The share of As replaced by P that brings the lattice parameter a of GaInSbAs (P3m1) to 4.37 Å ± 0.01 Å is sought, using PBE in VASP. Calculations can be set up at 0, 25, 50, 75 and 100 % and at no other settings.

Run 1 is at 50 %: 4.33 Å. This is too low, and one run does not show which direction raises it. A second run at 75 % gives 4.31 Å. The last two runs, joined by a straight line, meet the target at roughly 0 %. The next run is at 0 %: 4.37 Å. With this result inside the tolerance, the search ends. It took three runs.